A crystal with a set density, sought among crystals of space group P4/mmm

The task is to find, among 11 crystals of space group P4/mmm, a crystal whose density is 6.1 g/cm³, with a tolerance of 0.2 g/cm³. Each candidate is calculated in turn using r2SCAN+rVV10 in the unnamed plane-wave code. The mean atomic mass of each candidate is known already. The values are these:

\begin{tabular}{lr}
\hline
candidate & mean atomic mass (u) \\
\hline
Ti5Ni3 & 51.9 \\
RhW & 143.4 \\
CsLiZnF4 & 40.2 \\
TiCoF6 & 27.6 \\
Ca2ZrTiO6 & 31.5 \\
BaSn2PbO6 & 67.8 \\
Al3Co2Ag & 51.1 \\
AlGa4Co5 & 60.1 \\
Mg2ZnCdSe4 & 67.8 \\
Ca2TaInO6 & 47.2 \\
Sr2ZrTiO6 & 41.0 \\
\hline
\end{tabular}

Within crystals of space group P4/mmm, earlier calculations suggest that a higher mean atomic mass usually comes with a higher density. That tendency guides which candidate is tried next. The search begins with BaSn2PbO6, for which the calculation gives 8.2 g/cm³. Since the value exceeds the target, the next candidate should have a lower mean atomic mass. This is Ca2TaInO6, at 47.2 u, which yields 5.9 g/cm³. Since this agrees with 6.1 g/cm³, the crystal sought has been found, after two runs.